My question here is simple: what biaxial strain in the (001) plane brings the minimum optical phonon frequency of Al2Pt (antifluorite) to 242.07 cm⁻¹, give or take 0.80 cm⁻¹? To find out, I ran PET-OMAD-S calculations in UPET. Only the following settings could be computed: -2, -1, 0, +1 and +2 %.

The first calculation, at 0 %, comes out at 239.47 cm⁻¹. Too low, but a single run does not show which way the value moves. A second run at +1 % gives 232.70 cm⁻¹. Wrong direction. On the other side, at -1 %, the result is 241.52 cm⁻¹. This is within the tolerance, so the search is over.